This section looks for a crystal among 11 crystals of space group P-3m1 whose formation energy is -1.2304 eV/atom, within 0.0800 eV/atom. Candidates are calculated one after another with PBE in VASP.

The following table lists the known mean atomic mass of each candidate.

```
candidate   mean atomic mass (u)
Ti2CrN3                     31.6
GaInCu2O4                   47.0
MnPtS2                      78.5
Rb2PtC2                     78.0
VAuTe2                     125.8
AlGa3Ag4O8                  49.7
ScAlCu2O4                   32.9
Ti2CrCN2                    31.3
Ba3TiNb2O9                  52.6
Lu2GaInSe6                 100.8
Pt2Si3                      94.9
```

Within crystals of space group P-3m1, earlier results point to a higher formation energy for those with a higher mean atomic mass, in most cases. This serves as a guide in the search.

Starting with VAuTe2, the calculation gives -0.0860 eV/atom. With the result too high, MnPtS2 follows, having a lower mean atomic mass of 78.5 u. It gives -0.2067 eV/atom. The result exceeds the target. Moving to a lower mean atomic mass, the next candidate is GaInCu2O4 (47.0 u), which gives -1.1855 eV/atom. This is the crystal that was looked for, so the search ends here.